Search over the share of In replaced by Y for a target volume per atom of GaInN2 (P3m1)

For GaInN2 (P3m1), the share of In replaced by Y was varied to bring the volume per atom to 13.69 Å³, within 0.06 Å³. Each run was a PBEsol calculation in Quantum ESPRESSO. The only settings at which runs could be carried out were 0, 33.3, 66.7 and 100 %.

A first run was made at 0 %. It gave 13.35 Å³. The value from the first run was too low, and that run had been made at one end of the range of settings. This left only settings on one side, and of these 33.3 % was run next, giving 13.73 Å³. This result was close enough to the target of 13.69 Å³, and the search was stopped after two runs. From an interpolation between the runs, exactly 13.69 Å³ would be reached at about 29.8 %.